Which biaxial strain in the (001) plane gives BaSrTi2O6 (P4/mmm) a volume per atom of 12.543 Å³ within 0.030 Å³? Runs with PET-OMat-S in UPET answer this. Of all settings, only -2, -1, 0, +1 and +2 % can be used for runs.

The first run, at +1 %, gives 12.856 Å³.

It is known that stretching a crystal usually gives it more volume. With the value too high, this favours 0 %, which gives 12.687 Å³.

The last two runs, joined by a straight line, put the target near -0.9 %. At -1 %, the closest setting available: 12.524 Å³.

That matches 12.543 Å³ within tolerance, and the search stops here, after three runs.